**The strain along [0001] under uniaxial stress that gives Ti7CN6 (R-3m) a chosen transverse strain**

The task is to find a strain along [0001] under uniaxial stress for Ti7CN6 (R-3m). At that strain along [0001] under uniaxial stress, the transverse strain should be 0.7 %, within 0.1 %. Calculations with PET-OMat-S in UPET 0.3.1 answer this. The settings at which a calculation may be performed are restricted to -2.4, -1.2, +1.2 and +2.4 %.

The first run is at +1.2 %. It gives -0.3 %. So far the result was too low. It is known that a crystal that is stretched in one direction usually shrinks across it. That pointed to -1.2 % as the next setting. The run gave 0.3 %. The last two runs give a straight line. That line hits the target at roughly -2.8 %. So the next run is at -2.4 %. It yields 0.7 %. This is within the tolerance. The search ends here.